The aim is to find, among 9 crystals of space group P4/mmm, one with a shear modulus of 52.61 GPa, within 7.00 GPa. Candidates are calculated one after the other with r2SCAN in the unnamed code. The table lists the mean nearest-neighbour distance of every candidate, taken from earlier calculations.

| candidate | mean nearest-neighbour distance (Å) |
|---|---|
| ZrAg | 3.01 |
| HfTi3C4 | 2.15 |
| ZrHfSiGe | 2.70 |
| Cs2TaNbO6 | 2.23 |
| HfNbGe2 | 2.66 |
| TiNbC2 | 2.20 |
| HfV3N4 | 2.03 |
| Mg2AsH | 2.27 |
| BaSrAsCl | 3.21 |

Previous results on crystals of space group P4/mmm indicate that the shear modulus is mostly lower when the mean nearest-neighbour distance is larger. This trend directs the search.

1. First, TiNbC2 is calculated. Result: 218.32 GPa.
2. The result exceeds the target. Next comes BaSrAsCl, whose mean nearest-neighbour distance is larger at 3.21 Å. Result: 22.76 GPa.
3. A straight line through the last two results puts the target at a mean nearest-neighbour distance of about 3.06 Å. Of the remaining candidates, ZrAg comes nearest (3.01 Å) and gives 26.44 GPa.
4. This is too low, so the next candidate has a smaller mean nearest-neighbour distance: ZrHfSiGe, with 2.70 Å. It gives 53.54 GPa.

The crystal meets the criterion, so no further candidate is needed. Total: four runs.